Among 10 crystals of space group Pm-3m, one is sought whose transverse speed of sound equals 1.94 km/s within 0.07 km/s. The candidates are calculated one after the other with optB88-vdW in SIESTA 5.4.2.

The candidates are listed below together with their known mean atomic mass.

```json
[
  {"candidate": "Zn4Se3S", "mean atomic mass (u)": 66.3},
  {"candidate": "Zn3CdO4", "mean atomic mass (u)": 46.6},
  {"candidate": "ZnCd3O4", "mean atomic mass (u)": 58.3},
  {"candidate": "Pb4Se3S", "mean atomic mass (u)": 137.2},
  {"candidate": "Mg3ZnO4", "mean atomic mass (u)": 25.3},
  {"candidate": "Ca3SnO", "mean atomic mass (u)": 51.0},
  {"candidate": "Mg4Se3S", "mean atomic mass (u)": 45.8},
  {"candidate": "Te", "mean atomic mass (u)": 127.6},
  {"candidate": "Sn4Se3S", "mean atomic mass (u)": 93.0},
  {"candidate": "Sr3SnO", "mean atomic mass (u)": 79.5}
]
```

Among crystals of space group Pm-3m, the transverse speed of sound has in earlier results mostly fallen as the mean atomic mass rises, and the search is guided accordingly. For Mg3ZnO4, the first candidate, the calculation gives 5.06 km/s. To lower the result, the search moves to a higher mean atomic mass: Pb4Se3S, with 137.2 u, gives 1.92 km/s. As this agrees with the target value of 1.94 km/s within the tolerance, this crystal is the one sought.